# Finding the strain along [010] under uniaxial stress that gives SiGeO4 (Cmmm) its wanted band gap

At which strain along [010] under uniaxial stress does the band gap of SiGeO4 (Cmmm) reach 3.31 eV, within 0.01 eV? Calculations with LDA in Quantum ESPRESSO answer this. Only the settings 0, +1, +2 and +3 % are available for a run, and the search stays within them.

A first run at 0 % returns 3.41 eV. The search starts at the end of the available range, but the value there is too high. As a result, every remaining candidate lies on one side, and +1 % comes next. It yields 3.31 eV. This lies within the tolerance, so the search stops after two runs.